The target is a volume per atom of 27.966 Å³ for CdSe (zinc blende), to within 0.030 Å³. The setting varied is biaxial strain in the (111) plane, and each run uses LDA in SIESTA 5.4.2. The data cover the settings 0, +0.8, +1.6 and +2.4 % and no others.

Starting at 0 % yields 27.743 Å³. So far the result is too low, and stretching a crystal usually gives it more volume. The search therefore moves to +0.8 %, which gives 27.973 Å³. That result meets the target of 27.966 Å³ within the tolerance, so no further runs are needed. Interpolation between the runs places an exact 27.966 Å³ at roughly +0.776 %.